This search looked for the strain along [11-20] under uniaxial stress that brought the mean nearest-neighbour distance of Sc2GaInO6 (R3) to 2.0367 Å, within 0.0006 Å, using MACE-MPA-0 calculations in MACE 0.3.16. Only -2.4, -1.2, 0, +1.2 and +2.4 % were available as settings for the runs.

The search began at 0 %, which gave 2.0345 Å.

At this point the result was too low. It is known that stretching a crystal usually moves its atoms apart, so the search moved to +2.4 %. This gave 2.0379 Å.

From the last two runs, a linear estimate placed the target near +1.6 %. The closest setting that could be used was +1.2 %, where the value was 2.0363 Å.

This met the target within the tolerance. In all, three runs were made.